The task: find one of 11 crystals that contain gallium whose mean nearest-neighbour distance is 2.11 Å, within 0.03 Å. We calculate candidates one by one with LAK in VASP.

We already know the mean atomic mass for each candidate:

```
candidate	mean atomic mass (u)
LaGa2Ni (Cmmm)	84.3
Cs2Ga2SO3 (R-3m)	60.7
GaIn3As2P2 (Pmm2)	78.2
VGa (P4/mmm)	60.3
AlGa3In3Sb7 (R3m)	102.4
ScAl2Ga3N6 (P31m)	32.7
GaAlN2 (P3m1)	31.2
GaAgSeS (I2_12_12_1)	72.2
Ga4SbP3 (Amm2)	61.7
YGaIn4N6 (P3)	58.5
GaCo (CsCl type)	64.3
```

We draw on earlier results for crystals that contain gallium. In these, a higher mean atomic mass mostly means a larger mean nearest-neighbour distance. That steers the choice.

We start with Ga4SbP3. The result is 2.43 Å. We need a lower value, so we move to a lower mean atomic mass. ScAl2Ga3N6 has 32.7 u and gives 1.94 Å. The result lies below the target. The next candidate needs a higher mean atomic mass. We take VGa (60.3 u) and get 2.67 Å. Too high. YGaIn4N6 has a lower mean atomic mass, 58.5 u. Its result is 2.11 Å. So this crystal is the one we want. The search ends.